The question is at which share of Ta replaced by W the Poisson's ratio of Ta (bcc) reaches 0.279, within 0.003. We answer it with EAM calculations in LAMMPS. For this question, the choice is limited to 0, 25, 50, 75 and 100 %, since those are the only settings at which runs are possible.

Starting at 0 %, we obtain 0.342. Starting from an extreme setting, the first result was too high. Settings on that side are exhausted by definition, so we move inward to 25 %. The result there is 0.332. The direction was right, but the step was too short. The next run, further on at 50 %, gives 0.314. The last two runs suggest, by a straight line, a setting of about 99 %. At 100 %, the closest available, the result is 0.280. This is acceptably close to the target of 0.279, so the search is complete.